**Tuning the density of SnO2 (rutile) by biaxial strain in the (001) plane**

At which biaxial strain in the (001) plane does the density of SnO2 (rutile) come to 6.869 g/cm³, within 0.010 g/cm³? Calculations with PBEsol in VASP 6.6.1 answer this. Runs are available only at the following settings: -1.6, -0.8, 0, +0.8 and +1.6 %.

The first calculation is done at -0.8 % and comes out at 6.900 g/cm³. At this point the value is too high. We know that stretching a crystal usually lowers its density. Following that, the next choice is +0.8 %, and the result is 6.759 g/cm³. Since the target falls between the values at -0.8 % and +0.8 %, 0 % is tried next. The result is 6.830 g/cm³. No setting meets the tolerance. The target of 6.869 g/cm³ lies between the results for -0.8 % and 0 %, but neither is close enough. The closest is -0.8 %, with 6.900 g/cm³. A straight line between the two results reaches 6.869 g/cm³ at about -0.45 %.